### Formation energy as a selection criterion within crystals that contain hafnium

This section describes a search among 9 crystals that contain hafnium for a formation energy of -3.46 eV/atom, within a tolerance of 0.10 eV/atom. Each candidate was calculated in turn with TPSS as implemented in VASP. The table below gives the mean nearest-neighbour distance for each candidate, as obtained in earlier calculations.

```
candidate   structure  mean nearest-neighbour distance (Å)
CeHf             R-3m                               3.2074
Hf4CN3          Pm-3m                               2.2769
HfSi2C3        P6_3mc                               1.9370
ZrHfSiGe           Pm                               2.6132
Hf2SeN2         P-3m1                               2.2841
Y4Hf3SnO14       R-3m                               2.1227
Ba2HfTiO6       Fm-3m                               2.1908
ZrHfO4          P-4m2                               2.0814
ZrHfN2          P-6m2                               2.2754
```

Among crystals that contain hafnium, a larger mean nearest-neighbour distance mostly goes with a higher formation energy, according to earlier results. This guides which candidate to try next. The search begins with Hf2SeN2. Its formation energy is -1.72 eV/atom. The value lies above the target. A crystal with a smaller mean nearest-neighbour distance is therefore next: ZrHfO4, whose mean nearest-neighbour distance is 2.0814 Å. It gives -3.53 eV/atom. This crystal therefore meets the requirement, and no further candidates need to be calculated.